Finding the pressure that gives HfTi3Nb2N6 (P3m1) the wanted lattice parameter a

Using CHGNet 0.3.0 in the chgnet package, we look for the pressure at which the lattice parameter a of HfTi3Nb2N6 (P3m1) equals 3.071 Å to within 0.001 Å. Keep in mind that calculations are available only at 0, 2, 4 and 6 GPa, so the answer has to be one of these settings.

A first run at 2 GPa gives 3.063 Å. So far the result is too low. Recall that pressure usually shortens the lattice parameters. Following that, we try 0 GPa next and obtain 3.071 Å. The run at 0 GPa gives 3.071 Å and meets the target of 3.071 Å, after two runs.